## Strain normal to the plane of MgZnAl4O8 (F-43m) as a function of biaxial strain in the (111) plane

This entry determines the biaxial strain in the (111) plane at which the strain normal to the plane of MgZnAl4O8 (F-43m) reaches −1.4 %, within 0.1 %, using rigid-ion Morse calculations in LAMMPS. The data cover the settings -2, -1, +1 and +2 % and no others.

The first run, at −1 %, gives 0.7 %.

So far the result is too high, and a crystal that is stretched in a plane usually gets thinner across it. The search therefore moves to +1 %, which gives −0.7 %.

On a straight line through the previous two results the target falls at about +2.0 %. Running at +2 %, the nearest setting, gives −1.4 %.

Here the result is close enough to −1.4 % to fall within the tolerance, which ends the search.